Target ionisation energy: candidates among single layers that contain sulfur

Using SIESTA with PW91, we calculate the ionisation energy of 11 single layers that contain sulfur one by one until one comes to 6.35 eV, within 0.03 eV. The table lists the band gap for each candidate, taken from earlier calculations.

| candidate | band gap (eV) |
|---|---|
| ZrTiSnS6 | 0.4 |
| WMoS4 | 1.7 |
| ZrTiPtS6 | 0.9 |
| TiSnS4 | 0.0 |
| HfPt2S6 | 1.5 |
| GeSn3Se7S | 0.5 |
| Bi2Sb2Te3S3 | 0.7 |
| InS | 2.0 |
| TiSn2S6 | 0.5 |
| Zr2HfS6 | 1.2 |
| Hf2TiS6 | 0.6 |

Among single layers that contain sulfur, a larger band gap has mostly gone with a lower ionisation energy in earlier results, and the search uses this as a guide. The calculation for HfPt2S6, the first candidate, yields an ionisation energy of 6.18 eV. Since the value is below the target, we turn to Zr2HfS6, with a smaller band gap of 1.2 eV. It returns 6.38 eV. This crystal falls within the tolerance and is therefore the match. The search took two runs.